# On the strain along [1-100] under uniaxial stress required for a given volume per atom in Al2Ga3InP6 (R3)

Using UPET and PET-MAD-S 1.6+D3(BJ), a series of runs was performed on Al2Ga3InP6 (R3) to locate the strain along [1-100] under uniaxial stress at which its volume per atom equals 20.837 Å³ within 0.010 Å³. The available settings are limited to -1, -0.5, 0, +0.5 and +1 %.

The search begins at 0 %, where the result is 20.904 Å³. The result up to this point is too high. Given that stretching a crystal usually gives it more volume, the setting −1 % is taken next, and it gives 20.787 Å³.

The last two runs, joined by a straight line, point to approximately −0.57 %. At −0.5 %, the closest available setting, the value is 20.843 Å³. The result is within the tolerance, so no further runs are needed. The search required three runs in total.